### ZrVTe8 (P422): density controlled by share of Te replaced by S

To locate the share of Te replaced by S that brings the density of ZrVTe8 (P422) to 3.897 g/cm³ (tolerance 0.100 g/cm³), we carried out a series of PBEsol calculations with GPAW. Calculations are available only at the following settings: 0, 62.5, 87.5 and 100 %.

The first setting, 100 %, gives a value of 3.662 g/cm³. A value below the target at the limiting setting restricted the search to the settings on the opposite side. Accordingly, 62.5 % was chosen for the second run, and it gave 5.178 g/cm³. The target lies between the results at 62.5 % and 100 %, so the next run was made at 87.5 %. It gives 4.276 g/cm³. Between the neighbouring settings 87.5 % and 100 %, the computed values enclose the target of 3.897 g/cm³, yet both lie outside the tolerance. The best available result is therefore that of 100 %, 3.662 g/cm³. On linear interpolation, the target would be reached at approximately 95 %.

All of the calculations discussed in this section are listed below in the order of execution.

```
share replaced (%),density (g/cm³)
100,3.662
62.5,5.178
87.5,4.276
```